The search here runs through 10 crystals that contain scandium, looking for a formation energy of -2.31 eV/atom within 0.08 eV/atom. Each candidate is calculated in turn with SevenNet-0, using SevenNet. Previous calculations supply the mean nearest-neighbour distance for all of the candidates, collected here.

| candidate | structure | mean nearest-neighbour distance (Å) |
|---|---|---|
| ScHf5 | P-62m | 3.153 |
| ScIn3N4 | Pm | 2.144 |
| ScAlSnPbO6 | R3 | 2.046 |
| Y3Sc2InN6 | Cm | 2.331 |
| ScMnNi2P2 | Pmn2_1 | 2.360 |
| La3ScO6 | P3m1 | 2.315 |
| ScNi2Si2 | I4/mmm | 2.406 |
| Sc3C2F | P-3m1 | 2.283 |
| Na3ScI6 | Fm-3m | 3.154 |
| Sc3Al2N5 | I4/mmm | 2.136 |

Guided by earlier results for crystals that contain scandium, the search relies on the finding that those with a larger mean nearest-neighbour distance mostly show a higher formation energy.

First up is Y3Sc2InN6, with a result of -1.45 eV/atom. Above the target, then. Next in line is Sc3Al2N5, chosen for its smaller mean nearest-neighbour distance of 2.136 Å, and it gives -1.56 eV/atom. Since the value is above the target, ScAlSnPbO6 follows, its mean nearest-neighbour distance of 2.046 Å being smaller. It returns -2.29 eV/atom. That matches the target of -2.31 eV/atom, so this crystal is the one sought.